The question is at which strain along [001] under uniaxial stress the volume per atom of TaWCN (Pmm2) reaches 10.904 Å³, within 0.010 Å³. Calculations with PBE in VASP answer it. No runs can be made at settings other than -1.5, 0, +1.5 and +3 %.

The search starts at 0 %. The result is 10.811 Å³. Status: the value is too low. Known relation: stretching a crystal usually gives it more volume. Next setting: +3 %. Result: 10.999 Å³. By a straight line through the last two points, the target lies near +1.5 %. +1.5 % is the nearest setting available. It yields 10.903 Å³. The condition is fulfilled. No further runs are needed.